For Ca3BN3 (P4/mmm), the thickness of a film with (110) faces is sought at which the minimum direct gap comes to 0.76 eV, with a tolerance of 0.01 eV. Each run uses PBE as implemented in Quantum ESPRESSO. The available runs are restricted to the settings 5.1, 7.6, 10.1 and 12.6 Å.

At 7.6 Å, the first run yields 0.89 eV. The result lies above the target. To establish the direction, a second calculation is carried out at 10.1 Å, which yields 0.81 eV. The last change went the right way but fell short, so the next run is made further on, at 12.6 Å. It gives 0.76 eV. The result agrees with the target of 0.76 eV within the tolerance, so no further run is needed.